### Selecting from crystals that contain palladium by their density

Using PET-OMAD-S in UPET, we calculate the density of 14 crystals that contain palladium one at a time until one comes to 9.65 g/cm³, within 0.20 g/cm³. Each candidate comes with a known mean atomic mass, as listed below.

| candidate | structure | mean atomic mass (u) |
|---|---|---|
| PdSn4 | Ccce | 116.3 |
| Ga3Pd7 | C2/m | 95.4 |
| LaPd5 | P6/mmm | 111.8 |
| Cd3Pd2 | P-3m1 | 110.0 |
| ZnPdW6 | P4/mmm | 159.4 |
| Y2InPdSn4 | P4/mmm | 109.2 |
| Sc2NiPdSb2 | P-4m2 | 83.1 |
| NiPd2PtSi4 | Pm | 72.4 |
| Ag3AuPd3Sb | Pmmm | 120.2 |
| Pd2PtTe6 | R-3 | 130.4 |
| PdPtSbP | P3m1 | 113.6 |
| PdS | P4_2/mmc | 69.2 |
| TiZnPd2 | Heusler | 81.5 |
| PdPb4 | Ccce | 187.0 |

Within crystals that contain palladium, earlier results show the mean atomic masses and densities mostly rising together, with a higher mean atomic mass usually meaning a higher density. This is what guides our choice.

NiPd2PtSi4 goes first, with a density of 8.60 g/cm³. Too low, so we move to a higher mean atomic mass and try Sc2NiPdSb2 (83.1 u). Its result is 7.05 g/cm³. The result for Sc2NiPdSb2 moved away from the target, against the rule of thumb, so the mean atomic mass is not all that counts. We carry on with the search. To bring the result up, we choose LaPd5, whose mean atomic mass is higher at 111.8 u. The calculation gives 10.22 g/cm³. Going by a linear estimate through the last two results, the target lies at a mean atomic mass near 106.6 u. Among the remaining crystals, Y2InPdSn4 is closest with 109.2 u, and it gives 7.94 g/cm³. The value is too low. Cd3Pd2 has a higher mean atomic mass, namely 110.0 u, so it comes next, giving 9.52 g/cm³. This crystal meets the target of 9.65 g/cm³ within the tolerance, which ends the search after five runs.